**Screening of crystals of space group I-4 by density**

This entry records a search among 11 crystals of space group I-4 for one with a density of 5.20 g/cm³, to within 0.10 g/cm³. Candidates are calculated one after another using PBE in VASP. The mean atomic mass of each candidate, known beforehand, is given in the table below.

| candidate | mean atomic mass (u) |
|---|---|
| GaCuBTe4 | 93.5 |
| Ca2WSeO8 | 39.2 |
| GeSnO4 | 42.6 |
| ZnIn2S4 | 60.5 |
| Al2CdS4 | 42.1 |
| CsLiMoO4 | 42.8 |
| Hg2GeSe4 | 112.8 |
| TiSnSe4 | 80.4 |
| BeSO4 | 17.5 |
| AlPO4 | 20.3 |
| CsLiWO4 | 55.4 |

For crystals of space group I-4, previous results indicate that the density is mostly higher when the mean atomic mass is higher. This is used to order the candidates. The search began with TiSnSe4. Its density came out as 4.17 g/cm³. As the value is too low, the search moved to a higher mean atomic mass, choosing Hg2GeSe4 (112.8 u). The calculation gave 6.62 g/cm³. Drawing a straight line through the previous two results pointed to a mean atomic mass of about 94.0 u. Among those left, GaCuBTe4 (93.5 u) was closest. Its result was 5.84 g/cm³. After three runs, no crystal meeting the condition has been found. The results and the search rule together place the mean atomic mass of the wanted crystal between 80.4 u and 93.5 u, a range that no remaining candidate occupies. Nearest to the target of 5.20 g/cm³ was GaCuBTe4, with 5.84 g/cm³.